**Matching a chosen maximum atomic spin moment within crystals that contain sulfur**

We are looking for a crystal with a maximum atomic spin moment of 0.430 μB, give or take 0.040 μB, among 16 crystals that contain sulfur. Each candidate is calculated in turn with PBE, using CP2K 2026.2. These runs used structures relaxed previously with PBE+D3(BJ). From earlier work, the density of states near the Fermi level of each candidate is as follows.

| candidate | DOS within 0.2 eV of the Fermi level (states/eV per atom) |
|---|---|
| ReMo2S6 (P3m1) | 0.39 |
| Hf2MoS6 (C2/m) | 0.57 |
| V3Se2S4 (P-3m1) | 0.55 |
| TaFeS4 (P3m1) | 1.10 |
| ReMoSe3S (P3m1) | 0.58 |
| NbCrS4 (Cm) | 0.43 |
| NbVS4 (P-6m2) | 0.93 |
| RuS2 (CdI2 type) | 1.15 |
| NbFeS4 (P3m1) | 1.11 |
| VMoS4 (P-6m2) | 0.29 |
| VMoTe2S2 (P-6m2) | 0.62 |
| TiWTeS3 (P3m1) | 0.57 |
| ReMoTeS3 (P3m1) | 0.46 |
| TaReSe3S (P3m1) | 0.78 |
| TiVS4 (P-3m1) | 0.36 |
| V2AsPS6 (Cm) | 0.51 |

Previous results suggest that, for crystals that contain sulfur, the maximum atomic spin moment is mostly smaller where the density of states near the Fermi level is higher. Candidates are picked with this in mind.

We begin with NbFeS4. Its maximum atomic spin moment is calculated as 0.000 μB.

Since that is too low, NbVS4 is run next for its lower density of states near the Fermi level (0.93 states/eV per atom). It gives 0.000 μB.

That is too low, so a crystal with a lower density of states near the Fermi level is next: TaReSe3S, whose density of states near the Fermi level is 0.78 states/eV per atom. It gives 0.000 μB.

As the result is below the target, the next candidate should have a lower density of states near the Fermi level. TiWTeS3, at 0.57 states/eV per atom, comes out at 0.464 μB.

That is the one. Four runs in all.